# Search for a target density among crystals that contain silver

Which of 9 crystals that contain silver has a density of 8.785 g/cm³, within 0.200 g/cm³? The density is calculated for one candidate at a time with PET-OMAD-S in UPET 0.3.1.

The table lists the known mean atomic mass of every candidate.

| candidate | mean atomic mass (u) |
|---|---|
| Ag3Bi (P-6m2) | 133 |
| Mg2AgRh (Heusler) | 65 |
| NiAg3 (Cu3Au type) | 96 |
| Al6CoCu2Ag (P3m1) | 46 |
| SrGa2Ag3 (P6/mmm) | 92 |
| NiAgSn2 (P-3m1) | 101 |
| AgHgAsS3 (Cc) | 80 |
| In2CuAgSe4 (I-4) | 90 |
| Ga2CuAgSe4 (P1) | 78 |

Among crystals that contain silver, a higher mean atomic mass has mostly gone with a higher density in earlier results. The choice of candidates follows this rule.

Ga2CuAgSe4 is taken first and gives 5.631 g/cm³.

Since the value is too low, NiAgSn2 follows, with its higher mean atomic mass of 101 u. The result is 8.681 g/cm³.

This crystal is therefore the one sought, and the search ends.